Finding the biaxial strain in the (001) plane that gives In2TeS (Fmmm) a chosen density

The goal is the biaxial strain in the (001) plane at which In2TeS (Fmmm) has a density of 5.61 g/cm³, to within 0.01 g/cm³. Each run uses PBEsol in CP2K 2026.2. Calculations can be done for -1, -0.5, 0, +0.5 and +1 % and for no other setting.

The first setting tried is 0 %. It yields 5.65 g/cm³. So far the result is too high. We know that stretching a crystal usually lowers its density. That points to +0.5 %, which gives 5.62 g/cm³. That is within the tolerance, so no further run is needed. Total: two runs.